### Setting the minimum direct gap of Al2In3As5 (Cm) through the biaxial strain in the (001) plane

Search over biaxial strain in the (001) plane for Al2In3As5 (Cm), target minimum direct gap 0.339 eV within 0.005 eV, using PBEsol in VASP 6.6.1. Only -1.5, -0.75, 0, +0.75 and +1.5 % are available as settings.

First run at 0 %: 0.407 eV. Above target, direction unknown. Second run at +1.5 %: 0.340 eV. That meets the target of 0.339 eV within tolerance after two runs. Search complete.